### Which of the crystals of space group Imma that contain nitrogen meets the density target

Target: a density of 8.010 g/cm³, within 0.100 g/cm³, among 8 crystals of space group Imma that contain nitrogen. Calculations run one candidate at a time, with PBE in Quantum ESPRESSO 7.5. Known mean atomic mass of each candidate:

```
candidate  mean atomic mass (u)
Zr2CN                      52.1
Nb2CN                      53.0
Ge2SnN4                    45.7
Ge2SiN4                    32.8
Zr2SnN4                    51.0
TiMoN                      52.6
Hf2SnN4                    76.0
Hf2TiNbN4                  69.2
```

The choice follows earlier results for crystals of space group Imma that contain nitrogen: those with a higher mean atomic mass mostly have a higher density as well.

Hf2TiNbN4 is calculated first and gives 10.440 g/cm³. Since the value is too high, Zr2SnN4 is tried next for its lower mean atomic mass of 51.0 u. It gives 6.151 g/cm³. That is below the target, so the next candidate should have a higher mean atomic mass: TiMoN, whose mean atomic mass is 52.6 u. It gives 7.196 g/cm³. Since the value is too low, Nb2CN is tried next for its higher mean atomic mass of 53.0 u. It gives 7.956 g/cm³. That matches the target of 8.010 g/cm³ within the tolerance. Search done after four runs.